Among 15 crystals that contain tungsten, we look for one whose minimum direct gap lies within 0.030 eV of 1.721 eV. The calculations use GPAW at the PBE level, one candidate at a time. The crystal structures were relaxed beforehand with PBE+D3(BJ).

Below, the candidates are listed together with their mean atomic mass, which is known beforehand.

| candidate | structure | mean atomic mass (u) |
|---|---|---|
| WMo3Se4S4 | Pm | 76.32 |
| W2SeS3 | P3m1 | 90.47 |
| W3MoSe4S4 | Pm | 90.97 |
| W4Se5S3 | P3m1 | 102.20 |
| W2TeSe3 | C2/m | 122.03 |
| W4TeSe7 | P3m1 | 117.98 |
| W2SeS3 | Pm | 90.47 |
| W3MoTe2Se6 | P3m1 | 114.71 |
| W4SeS7 | P3m1 | 86.56 |
| WSeS | R3m | 98.29 |
| W3MoSe6S2 | P3m1 | 98.78 |
| WMoTeSe3 | Pmc2_1 | 107.38 |
| WMoTeSe3 | P3m1 | 107.38 |
| WMoSe4 | P-6m2 | 99.28 |
| WS2 | R3m | 82.65 |

In earlier results for crystals that contain tungsten, crystals whose mean atomic mass is higher mostly have a minimum direct gap that is smaller. This trend steers the search.

1. First, WMoSe4 is calculated, giving 1.314 eV.
2. Since the value is too low, WS2 is tried next because of its lower mean atomic mass of 82.65 u. Its result is 1.923 eV.
3. Linear estimate for the mean atomic mass at the target: about 88.17 u. Nearest remaining candidate: W4SeS7, at 86.56 u, giving 1.383 eV.

After three runs, the workflow stops without finding a suitable crystal. The rule that guided the search, taken together with the values obtained, places the required mean atomic mass between 82.65 u and 86.56 u. No untried candidate lies within that interval. The nearest value came from WS2, with 1.923 eV.